### Finding the share of Se replaced by S at which PtSeO (P3m1) reaches a target band gap

Target: a band gap of 0.168 eV for PtSeO (P3m1), within 0.020 eV. Setting to vary: share of Se replaced by S. Each value is calculated with rVV10 in the unnamed code. The setting is limited to a fixed set. It can take 25, 50, 75 and 100 %, and nothing in between.

We start at 100 %. The result is 0.603 eV. The first run used the setting at one end of the range, and its value came out too high. Only settings on one side remain, so 75 % is next. It gives 0.488 eV. A straight line through the last two runs reaches the target at about 5 %. The nearest available setting is 25 %. It gives 0.169 eV. This meets the target of 0.168 eV. The search took three runs.